# Finding the biaxial strain in the (100) plane that gives Si2C (C2/m) a target mean nearest-neighbour distance

The question is at which biaxial strain in the (100) plane the mean nearest-neighbour distance of Si2C (C2/m) reaches 1.814 Å, within 0.001 Å. I approached it with CHGNet 0.3.0 calculations in the chgnet package. The available settings are limited to -2.4, -1.6, -0.8 and 0 %, so the answer has to be taken from among these.

At 0 %, the calculation gives 1.819 Å.
At this point the result is too high. It is known that stretching a crystal usually moves its atoms apart, so the search moves to −0.8 %. This gives 1.818 Å.
The last step went the right way but not far enough, so the next run was at −1.6 %, further on. It gave 1.814 Å.
This lies within the tolerance, so the search ends here.